The task is to find one of 13 crystals that contain barium whose mean nearest-neighbour distance is 2.1916 Å, within 0.0400 Å. The mean nearest-neighbour distance is obtained from calculations with HSE06 in the unnamed code, made for a single candidate at a time.

The mean atomic mass is already known for every candidate and is listed in the table below.

| candidate | mean atomic mass (u) |
|---|---|
| BaSn2 (CdI2 type) | 124.92 |
| BaW2O6 (C2/m) | 66.78 |
| BaSi2 (CdI2 type) | 64.50 |
| Ba2Sc3GaO8 (P3) | 43.37 |
| BaNiO2 (Cmcm) | 57.01 |
| BaZnO2 (Cmcm) | 58.68 |
| Ba2ScRuO6 (Fm-3m) | 51.67 |
| Ba3Cu (Cmmm) | 118.88 |
| Ba4CaO5 (I4/m) | 66.94 |
| Ba3SrNb2O9 (P-3m1) | 55.29 |
| BaW2S6 (C2/m) | 77.49 |
| BaNiCu2 (R3m) | 80.78 |
| Ba2SrCaNb2O9 (P-3m1) | 48.81 |

The candidates are chosen with a rule drawn from earlier results for crystals that contain barium, in which those with a higher mean atomic mass have mostly shown a larger mean nearest-neighbour distance.

We begin with Ba2ScRuO6, for which the calculation gives 2.1494 Å.

This is too low, so a crystal with a higher mean atomic mass comes next: Ba3SrNb2O9, whose mean atomic mass is 55.29 u. It gives 2.1593 Å.

That agrees with 2.1916 Å within the tolerance, so this crystal is the one we were looking for.